# Selection from crystals that contain strontium on the basis of formation energy

For a set of 16 crystals that contain strontium, a candidate with a formation energy of −1.763 eV/atom, within 0.100 eV/atom, was sought. The calculations were performed with MACE and MACE-MPA-0, one candidate at a time.

The following table lists the candidates together with their mean nearest-neighbour distance, taken from earlier calculations.

| candidate | structure | mean nearest-neighbour distance (Å) |
|---|---|---|
| SrBe3O4 | P-62c | 1.710 |
| Sr2ZrHfS4O2 | C2/m | 2.394 |
| BaSrCu2O4 | P-1 | 2.071 |
| Sr3GeTe | P3m1 | 3.292 |
| Cs2Sr2Br3Cl3 | P-4m2 | 3.154 |
| Sr2ZrHfO6 | P4/m | 2.203 |
| Sr2HfTaO6 | I4/m | 2.168 |
| SrCa3 | Cu3Au type | 4.005 |
| SrNb2PbO6 | I-42m | 2.189 |
| BaSrZr2O6 | Cmmm | 2.252 |
| Ba3SrSb2 | Immm | 3.564 |
| BaSrHfTiO6 | Pmmm | 2.182 |
| Sr4Te3S | Pm-3m | 3.290 |
| SrTi2SnO6 | Fm-3m | 2.136 |
| SrTi2PbO6 | Cmcm | 2.125 |
| Sr2HfTiO6 | P4/mcc | 2.130 |

Candidates were selected with the help of earlier results for crystals that contain strontium, which show that a larger mean nearest-neighbour distance mostly coincides with a higher formation energy.

The search was started with Cs2Sr2Br3Cl3, giving −2.282 eV/atom.

The result lay below the target. Accordingly, a candidate with a larger mean nearest-neighbour distance was selected, namely Ba3SrSb2 (3.564 Å), which gave −0.858 eV/atom.

Fitting a straight line to the last two results pointed to a mean nearest-neighbour distance of about 3.303 Å. Next was Sr3GeTe, with 3.292 Å, the nearest available. Result: −0.835 eV/atom.

Contrary to expectation, the value obtained for Sr3GeTe lies further from the target, showing that the mean nearest-neighbour distance alone does not govern the outcome. The search was continued. As the value was too high, Sr4Te3S was taken next because of its smaller mean nearest-neighbour distance of 3.290 Å. A value of −1.799 eV/atom was obtained.

Agreement within the tolerance was thereby obtained, and the search among the crystals was ended after four runs.